The aim was to find which of 14 sheets that contain hafnium had an ionisation energy of 6.58 eV, within 0.04 eV. The ionisation energy was calculated for one candidate at a time with rev-vdW-DF2 in CP2K. Before these calculations, all structures were relaxed with PBE+D3(BJ). Earlier calculations had already given the band gap for every candidate, as shown in the following table.

| candidate | form | band gap (eV) |
|---|---|---|
| Hf3Se5S | 2 layers | 0.601 |
| ZrHfSe4 | single layer | 0.418 |
| ZrHf2Ti2S10 | 2 layers | 0.534 |
| Zr2HfS6 | 2 layers | 1.032 |
| Hf3TiS8 | 2 layers | 0.594 |
| HfS2 | single layer | 1.278 |
| ZrHfSn2S8 | single layer | 1.305 |
| Hf3Se2S4 | single layer | 0.868 |
| HfSe2 | 4 layers | 0.461 |
| ZrHf3S8 | single layer | 1.190 |
| HfPtS4 | 2 layers | 0.988 |
| ZrHfN2Cl2 | 2 layers | 2.037 |
| Hf2TiS6 | single layer | 0.585 |
| ZrHf2Se6 | 2 layers | 0.371 |

Earlier results for sheets that contain hafnium showed that those with a larger band gap mostly had a higher ionisation energy. This guided the choice of candidates. The search began with HfPtS4, whose ionisation energy came out as 6.19 eV. Since the value was too low, ZrHfSn2S8 was calculated next, as its band gap of 1.305 eV was larger. The result was 6.83 eV. A linear estimate from the last two results placed the target near a band gap of 1.181 eV. The closest remaining candidate was ZrHf3S8, at 1.190 eV, which gave 6.59 eV. The value was within the tolerance, so this crystal was taken as the result of the search.